Searching crystals of space group Imm2 that contain oxygen for a chosen density

In this example we search among 8 crystals of space group Imm2 that contain oxygen. The goal is a density of 5.77 g/cm³, within 0.10 g/cm³. We run PBE calculations in CP2K 2026.2, one candidate after another.

The mean atomic mass does not need to be calculated. The table below gives it for every candidate.

| candidate | mean atomic mass (u) |
|---|---|
| ZrSi2GeO8 | 29.00 |
| CaMgTi2O6 | 25.61 |
| CaRu2PbO6 | 54.54 |
| SrRu2PbO6 | 59.30 |
| BaRu2PbO6 | 64.27 |
| Sr6SiGeO2 | 65.84 |
| ZrHfTi2O8 | 41.12 |
| BaSrPb2O6 | 73.53 |

Here is a useful pattern from earlier results. Among crystals of space group Imm2 that contain oxygen, the density is mostly higher when the mean atomic mass is higher. This guides the search.

The first candidate is BaRu2PbO6. Its density comes out as 8.08 g/cm³. This result is too high. So we pick a crystal with a lower mean atomic mass. We choose ZrHfTi2O8, whose mean atomic mass is 41.12 u. It gives 5.83 g/cm³. Here we have found the crystal we were looking for. No more candidates need checking.